## Matching a set electron affinity within films that contain antimony

One candidate at a time, calculations with PBE in Quantum ESPRESSO determine the electron affinity until one of 8 films that contain antimony gives 3.88 eV within 0.09 eV. For each candidate, the mean nearest-neighbour distance is already known from earlier calculations:

```
candidate         crystal structure    film  mean nearest-neighbour distance (Å)
PtSb2(001)                     Pa-3   6.5 Å                               2.6278
In3Sb2P(11-20)                 P3m1   6.8 Å                               2.7189
BaHfBiSb(11-20)                 R3m   4.4 Å                               3.0113
Na3Li3Sb2(11-20)               P3m1  10.1 Å                               2.8867
PbSb2O6(11-20)                P-31m  10.8 Å                               2.0362
MgSb2O6(100)               P4_2/mnm   7.1 Å                               1.9756
AlSb(110)               zinc blende  11.0 Å                               2.6783
Na3Sb(0001)                P6_3/mmc  19.1 Å                               3.1266
```

The search relies on a trend from earlier results for films that contain antimony: where the mean nearest-neighbour distance is larger, the electron affinity is mostly smaller.

The first result, for MgSb2O6(100), is 6.46 eV. That is too high, so the next candidate has a larger mean nearest-neighbour distance: In3Sb2P(11-20), with a mean nearest-neighbour distance of 2.7189 Å. It gives 4.31 eV. The last two results, joined by a straight line, point to a mean nearest-neighbour distance of about 2.8676 Å. Na3Li3Sb2(11-20) (2.8867 Å) lies nearest and gives 2.67 eV. After three runs, the search stops with no crystal found. The results and the guiding rule give the wanted crystal a mean nearest-neighbour distance between 2.7189 Å and 2.8867 Å, yet none of the untried candidates lies there. In3Sb2P(11-20) comes closest, with 4.31 eV.